The question is at which biaxial strain in the (001) plane the volume per atom of Li4Nb4SO7 (Cm) reaches 10.26 Å³, within 0.02 Å³. We answer it with PBEsol calculations in VASP. Keep in mind that calculations are possible at 0, +0.75, +1.5 and +2.25 % and at no other settings.

The first run, at +2.25 %, gives 10.62 Å³. Known from physics: stretching a crystal usually gives it more volume. With the current value too high, the search moves to +0.75 % and obtains 10.37 Å³. A straight line through the two latest points gives about +0.09 %. We run the nearest available setting, 0 %, and get 10.25 Å³. The target is reached within the tolerance after three runs, and the search is complete.

The table below lists every run described above, in the order in which it was made.

```
strain (%),volume per atom (Å³)
2.25,10.62
0.75,10.37
0,10.25
```